For LiBC (P6_3/mmc), the strain along [1-100] under uniaxial stress is varied until the volume per atom comes to 7.553 Å³, within 0.005 Å³. The calculations use PBEsol in Quantum ESPRESSO 7.5. Runs are possible at -0.5, 0, +0.5 and +1 % only.

A first calculation at 0 % yields 7.519 Å³.

The current value is too low. Since stretching a crystal usually gives it more volume, the next run uses +0.5 %, which gives 7.551 Å³.

This is within the tolerance, and the search ends after two runs.